A wanted formation energy among crystals that contain zirconium

I look for a formation energy of −2.2703 eV/atom, within 0.1000 eV/atom, among 11 crystals that contain zirconium. Each candidate is calculated separately with SevenNet-0 in SevenNet.

The mean atomic mass is known in advance for all candidates:

```
candidate,mean atomic mass (u)
Zr2HfSiO8 (Cm),43.08
Zr2HfWSi4 (Pm),82.14
ZrNbCrN3 (Imm2),46.36
ZrHfSnSe6 (P3m1),95.81
Sr2ZrHfO6 (Amm2),54.09
ZrSn2Pb3O9 (P-3m1),72.95
ZrHf2CN2 (I4mm),81.37
ZrSiO4 (P-42_1m),30.55
Zr3Hf (P-6m2),113.04
CaZrSnPbO6 (F-43m),55.32
Zr3HfO8 (P1),48.35
```

Previous results for crystals that contain zirconium link mean atomic mass and formation energy. Those with a higher mean atomic mass mostly have a higher formation energy, and I choose on that basis. First candidate: Zr2HfSiO8. Result: −3.1282 eV/atom. Too low a result was obtained, and the next candidate, CaZrSnPbO6, was picked for its higher mean atomic mass of 55.32 u. Its result is −2.2823 eV/atom. This is the crystal I was looking for.